## Screening crystals of four elements by density

Among 8 crystals of four elements, we look for one whose density is 5.753 g/cm³, to within 0.100 g/cm³. Each candidate is calculated in turn with PBE, using VASP 6.6.1.

Before any calculation, we have the mean atomic mass of each candidate, as listed below.

```
candidate    structure  mean atomic mass (u)
SrAu2SnO4        P-3m1                 83.03
Ti2AlRuO6           R3                 31.98
YSc2Al2P5          R3m                 38.77
AlGaCdS4            P2                 48.19
Zn2Hg2Te3Se         Cm                124.21
Ag2SnPbS4         C2/m                 83.74
AlInSn4P2        P-6m2                 84.82
ScAl2Ga3N6        P3m1                 32.68
```

Within crystals of four elements, earlier results show a higher mean atomic mass mostly paired with a higher density, and this is what guides the choice here.

First we calculate Ti2AlRuO6, which gives 5.225 g/cm³. Too low. Following the rule of thumb, we choose AlGaCdS4, whose mean atomic mass of 48.19 u is higher, and find 3.420 g/cm³. With AlGaCdS4 the value moved the wrong way. The mean atomic mass guides the search, but it does not decide everything, and we carry on. To bring the value up, we move to a higher mean atomic mass and take AlInSn4P2, at 84.82 u. The calculation gives 5.697 g/cm³. Since the result is within the tolerance, the search has found its crystal.